## Matching a chosen formation energy within a set of crystals that contain aluminium

The question here is which of 12 crystals that contain aluminium has a formation energy of -0.764 eV/atom, within 0.060 eV/atom. We calculate the formation energy one candidate at a time, with r2SCAN in the unnamed code.

Earlier calculations give the mean nearest-neighbour distance of all candidates, collected in the following table.

| candidate | mean nearest-neighbour distance (Å) |
|---|---|
| Al6WMo (P4/mmm) | 2.68 |
| TiAlCuPt (F-43m) | 2.65 |
| AlGa3As2P2 (R3m) | 2.39 |
| AlGaCu2Se2S2 (C2) | 2.32 |
| Al3GaSbAs2P (Pm) | 2.44 |
| Al2Ga2CoAu (R-3m) | 2.41 |
| AlInTe2 (I4/mcm) | 2.83 |
| YScAl2O6 (P-3m1) | 1.92 |
| Al4In2Sb4AsP (Cm) | 2.61 |
| Al3Co2Ru (P4/mmm) | 2.49 |
| Zr3Al3PdIr2 (P-62m) | 2.67 |
| ZnAlNO (Pca2_1) | 1.87 |

For crystals that contain aluminium, earlier calculations suggest that mean nearest-neighbour distance and formation energy tend to rise together. The choice of the next candidate follows this trend.

To begin, we calculate Al4In2Sb4AsP and obtain -0.276 eV/atom. Too high, so we pick a candidate with a smaller mean nearest-neighbour distance. Al3GaSbAs2P has 2.44 Å and gives -0.477 eV/atom. We need to come down, so we try AlGaCu2Se2S2, whose mean nearest-neighbour distance of 2.32 Å is smaller. The calculation gives -0.754 eV/atom. This is the crystal we were looking for, and the search ends here.